Screening crystals that contain chromium for a given net spin moment per atom

The question is which of 10 crystals that contain chromium has a net spin moment per atom within 0.020 μB of 0.556 μB. PBEsol calculations in Quantum ESPRESSO are done for one candidate at a time.

The following table gives the mean nearest-neighbour distance of every candidate. These values come from earlier calculations.

```
candidate         mean nearest-neighbour distance (Å)
CrFeAs2 (Pmc2_1)                                 2.35
TaCrN2 (P3m1)                                    1.91
HfTi2CrN4 (Pmmm)                                 2.08
Ti2CrN3 (P-3m1)                                  2.07
Cr3Fe2O8 (R3m)                                   1.89
CrSb2O6 (P-31m)                                  2.05
CrCuTeSe (P3m1)                                  2.63
MnCrAsP (P3m1)                                   2.37
Cr2GaCuSe6 (R3)                                  2.41
LiCrO2 (C2/m)                                    2.00
```

Earlier results for crystals that contain chromium show that those with a larger mean nearest-neighbour distance mostly have a larger net spin moment per atom. This was used to guide the choice.

HfTi2CrN4 is calculated first. Its net spin moment per atom is 0.221 μB. Because the result is too low, MnCrAsP is calculated next, as its mean nearest-neighbour distance of 2.37 Å is larger. It gives 0.979 μB. The value is above the target, and CrFeAs2, with a smaller mean nearest-neighbour distance of 2.35 Å, is tried next. It gives 0.544 μB. The result matches the target of 0.556 μB, so this is the crystal sought. The search took three runs.